The task is to find, among 11 films that contain tin, one whose surface energy is 0.390 J/m² within 0.060 J/m². Candidates are calculated one by one with r2SCAN, using the unnamed code.

Earlier calculations give the mean nearest-neighbour distance of each candidate, as listed in the following table.

| candidate | crystal structure | film | mean nearest-neighbour distance (Å) |
|---|---|---|---|
| AuSnAs(100) | C2 | 16.7 Å | 2.550 |
| Ni3Sn(100) | Pmmn | 6.3 Å | 2.535 |
| Ni3Ag2Sn2(010) | Cm | 6.0 Å | 2.508 |
| Si2GeSnC2(100) | Imm2 | 7.8 Å | 2.009 |
| ZrPtSn(110) | half-Heusler | 11.3 Å | 2.698 |
| SrSnS2(010) | P2_1/c | 11.7 Å | 2.680 |
| InSnBi(100) | I4mm | 5.4 Å | 3.157 |
| CaSnO3(10-11) | R-3 | 9.1 Å | 2.059 |
| SnSeS(110) | Imma | 13.3 Å | 2.582 |
| Mg2SnS3(10-10) | P-3m1 | 16.4 Å | 2.531 |
| AuPtSn8(010) | C222 | 11.8 Å | 2.780 |

Within films that contain tin, earlier results show the surface energy mostly falling as the mean nearest-neighbour distance rises, so that a larger mean nearest-neighbour distance points to a lower surface energy. This guides the selection.

Calculated first, Ni3Sn(100) has a surface energy of 1.590 J/m².

The result lies above the target. The next candidate therefore has a larger mean nearest-neighbour distance, namely InSnBi(100) at 3.157 Å, and gives 0.243 J/m².

Below the target as it is, this result calls for a crystal with a smaller mean nearest-neighbour distance. The choice falls on AuPtSn8(010), with 2.780 Å, which gives 0.402 J/m².

That matches the target of 0.390 J/m² within the tolerance, so this is the crystal that was looked for.